## Target Debye temperature within a group of crystals of space group Cc

This entry searches 16 crystals of space group Cc for one with a Debye temperature of 227 K, within 10 K. Candidates are calculated one by one with PET-OMat-S in UPET. From earlier calculations, the candidates have the following values of volume per atom.

| candidate | volume per atom (Å³) |
|---|---|
| CdSnAsP | 27.84 |
| NbVO5 | 11.83 |
| MgMnZnN3 | 11.76 |
| AlGaInAs3 | 25.48 |
| ZnCdHgTe3 | 34.10 |
| AlGaS3 | 22.67 |
| AlGaSe3 | 26.22 |
| Mg2VAlO6 | 11.78 |
| TaNb3P4 | 16.09 |
| Ni3IrSi4 | 12.81 |
| HfGe2N4 | 12.04 |
| Au2SiS3 | 27.47 |
| InCuTeS | 26.05 |
| AlTlAsP | 25.64 |
| BeCd2Se3 | 24.90 |
| Ge2SnN4 | 12.92 |

For crystals of space group Cc, earlier results indicate that the Debye temperature is mostly lower where the volume per atom is larger. The search uses this to decide which candidate to try.

The search starts with MgMnZnN3. The result is 512 K.

Too high, so the search moves to a larger volume per atom. AlGaSe3 has 26.22 Å³ and gives 199 K.

The last two results, joined by a straight line, point to a volume per atom of about 24.93 Å³. BeCd2Se3, at 24.90 Å³, is the closest left. It gives 239 K.

Above the target. A larger volume per atom is needed, so AlGaInAs3 comes next, with 25.48 Å³. Its result is 295 K.

For AlGaInAs3, the value moved the wrong way. The volume per atom is not the only factor. The search goes on. To lower the result, InCuTeS is tried, with a larger volume per atom of 26.05 Å³. It gives 224 K.

That matches 227 K. Search done after five runs.